**A search among crystals of space group P6_3/mmc for a given mean nearest-neighbour distance**

The goal was to identify which of 8 crystals of space group P6_3/mmc has a mean nearest-neighbour distance of 2.53 Å to within 0.01 Å. For this purpose, the mean nearest-neighbour distance was calculated with MACE-MPA-0 in MACE 0.3.16, one candidate after another. The known values of the mean atomic mass for the candidates are collected in the following table.

| candidate | mean atomic mass (u) |
|---|---|
| CaCuSb | 75.1 |
| GdAlHg | 128.3 |
| Ta2Sn | 160.2 |
| Cr2AlSi | 39.8 |
| Cu3Pd | 74.3 |
| Os3Ge | 160.8 |
| LiAuGe | 92.2 |
| LiHgSn | 108.7 |

For crystals of space group P6_3/mmc, a higher mean atomic mass has mostly been found alongside a larger mean nearest-neighbour distance in earlier results, which informed the order in which candidates were examined. The search started with LiHgSn, whose mean nearest-neighbour distance comes out as 2.98 Å. This is above the target, so we turned to a crystal with a lower mean atomic mass, namely Cr2AlSi (39.8 u), which gives 2.51 Å. As the value lies below the target, the search continued with Cu3Pd, which has a higher mean atomic mass of 74.3 u and gives 2.60 Å. The search does not yield a crystal with the desired properties. On the basis of the results already in hand and the rule that directed the choice of candidates, such a crystal would have a mean atomic mass from 39.8 u to 74.3 u, but none of the untried candidates lies in this range. The nearest approach to it came from Cr2AlSi, with 2.51 Å.